## A crystal with the wanted formation energy among crystals of space group P4/mmm

Which of 13 crystals of space group P4/mmm reaches a formation energy of -0.6220 eV/atom, within 0.0900 eV/atom? We compute candidates one by one using r2SCAN in VASP 6.6.1.

Known beforehand for all candidates, the mean atomic mass is:

| candidate | mean atomic mass (u) |
|---|---|
| Ba2SrSn3O9 | 57 |
| Sr2CaAsBr3 | 76 |
| Ge2SnSe3 | 83 |
| RbScHf2O6 | 58 |
| Hf3Pd5 | 133 |
| YMg2TaO6 | 41 |
| Ti2AlRu3 | 71 |
| TiIrRu2 | 111 |
| Cs2IBr | 118 |
| CsPbI2Br | 135 |
| BaSr2PbO | 107 |
| CsLaSn2O6 | 61 |
| Ti2TaNbRu4 | 97 |

For crystals of space group P4/mmm, earlier results link a higher mean atomic mass to a higher formation energy in most cases. That guides which candidate comes next.

First candidate: TiIrRu2. Its formation energy comes out at -0.1505 eV/atom.

Since the value is too high, we try Ti2TaNbRu4, which has a lower mean atomic mass (97 u). Result: -0.5765 eV/atom.

That settles it. This crystal is the one sought, found after two runs.